The question is which of 12 crystals that contain chromium has a net spin moment per atom of 0.238 μB, within 0.040 μB. The net spin moment per atom is calculated for one candidate at a time with PW91 in SIESTA 5.4.2.

For each candidate, volume per atom is already known from earlier calculations and is listed here:

```
candidate  structure  volume per atom (Å³)
CrFeNiCu        P4mm                11.485
CrAgS2           R3m                18.627
TaCrN2          Imm2                 9.746
NaCrSe2         R-3m                21.337
CrTlS2           R3m                22.275
TaCrN2           P-6                10.383
LiCr4AsO8      I-4m2                10.863
CrCuS2           R3m                16.675
ZnCrFeNi        P4mm                12.920
LiCr4SbO8      I-4m2                11.364
CrSi2       fluorite                15.692
CrInAsO6        P312                10.761
```

For crystals that contain chromium, earlier results show that a larger volume per atom mostly goes with a larger net spin moment per atom. This was used to guide the choice.

1. The first candidate is TaCrN2 (P-6), for which a net spin moment per atom of 0.317 μB is obtained.
2. Too high a value is obtained, so the search moves to a smaller volume per atom. TaCrN2 (Imm2), at 9.746 Å³, gives 0.207 μB.

This crystal meets the tolerance and is the one that was looked for.